### Which of the crystals that contain niobium has the wanted longitudinal speed of sound

Calculations with MACE-MPA-0 in MACE 0.3.16 are used to find which of 11 crystals that contain niobium reaches a longitudinal speed of sound of 6.814 km/s, within 0.090 km/s. We go through the candidates one by one. Before we begin, it helps to see what is known. Earlier calculations give the following volumes per atom for the candidates.

\begin{tabular}{lr}
\hline
candidate & volume per atom (Å³) \\
\hline
LaNbSe4 (C2/c) & 27.2 \\
TiNbN2 (P4/mmm) & 10.3 \\
TaNbW2 (P4/mmm) & 17.1 \\
ZrNb2CN2 (P-3m1) & 11.6 \\
Sr2TiNbO6 (Fm-3m) & 13.0 \\
KScNb2O6 (Amm2) & 13.5 \\
NbNi6Mo (P-6m2) & 12.2 \\
HfNbPb2O6 (Fm-3m) & 14.1 \\
Ta3NbC4 (Pm-3m) & 11.2 \\
HfTi2Nb2N5 (R3m) & 10.5 \\
ZrNbSi2Ge2 (C2) & 16.3 \\
\hline
\end{tabular}

Earlier results for crystals that contain niobium show that those with a larger volume per atom mostly have a lower longitudinal speed of sound. We use this to guide the choice.

1. The first candidate is Sr2TiNbO6, which gives 7.389 km/s.
2. Too high. To bring the value down, we move to a larger volume per atom. The next candidate is HfNbPb2O6 with 14.1 Å³, and it gives 5.048 km/s.
3. Following the straight line through the last two results leads to a volume per atom near 13.3 Å³. The best match left is KScNb2O6, at 13.5 Å³. Its value is 6.833 km/s.

We are now within the tolerance, so this is the crystal the search was meant to find.